Goal: a band gap of 1.380 eV for SiGeSn2O8 (I-4), within 0.020 eV, by choosing the biaxial strain in the (100) plane. Method: PBEsol+D3, run in SIESTA. The crystal structures were relaxed beforehand with PBEsol. Runs are available only at -0.75, 0, +0.75 and +1.5 %.

The starting point is -0.75 %. There the value is 1.458 eV. The first run used an extreme setting. Its value is too high. Only settings on one side remain. The next run uses 0 %. It gives 1.411 eV. Fitting a straight line to the last two runs gives about +0.49 %. So the next run is at +0.75 %. It gives 1.334 eV. The target, 1.380 eV, falls between the results for 0 % and +0.75 %. These two settings are neighbours. Neither run comes within the tolerance. 0 % is closest, with 1.411 eV. Linear interpolation puts the target at about +0.30 %.